Which of 9 crystals of space group Fm-3m that contain fluorine has a band gap of 4.86 eV, to within 0.20 eV? We calculate the band gap for one candidate at a time, using WC in GPAW. A separate method, r2SCAN, was used to relax the crystal structures before these calculations were run. The following table gives the mean atomic mass of each candidate. These values are already known.

```
candidate  mean atomic mass (u)
K2SnF6                     34.5
Na3GaF6                    25.3
Tl2SnF6                    71.3
Na3AlF6                    21.0
Na3ScF6                    22.8
Rb2TeBrF6                  49.2
Cs2TeBrF6                  58.7
Na3InF6                    29.8
K2TeBrF6                   40.0
```

A helpful pattern from earlier results on crystals of space group Fm-3m that contain fluorine is that a higher mean atomic mass usually comes with a smaller band gap. We follow it when choosing.

We begin with Na3AlF6, which gives a band gap of 6.21 eV. That is too high, so we pick a crystal with a higher mean atomic mass: Na3InF6, whose mean atomic mass is 29.8 u. It gives 4.95 eV. This is within the tolerance, so this crystal is the one we were looking for.